# Choosing the pressure that gives Ta (bcc) a wanted volume per atom

The task is to find the pressure that gives Ta (bcc) a volume per atom of 17.352 Å³. The result may differ from the target by 0.050 Å³. Each run uses SevenNet-0 in SevenNet 0.13.0. The only settings that can be computed are 0, 4, 8 and 12 GPa.

The first setting tried is 0 GPa. The calculation gives 18.303 Å³. The last value was too high. It is known that pressure lowers the volume per atom. We therefore try 4 GPa. With this setting the result is 17.950 Å³. By a linear estimate, the target lies at about 10.8 GPa. We take the nearest available setting, 12 GPa. The result is 17.338 Å³. The result falls inside the tolerance. The search is complete.

The following table collects every run described so far. The rows follow the order of the calculations.

| pressure (GPa) | volume per atom (Å³) |
|---|---|
| 0 | 18.303 |
| 4 | 17.950 |
| 12 | 17.338 |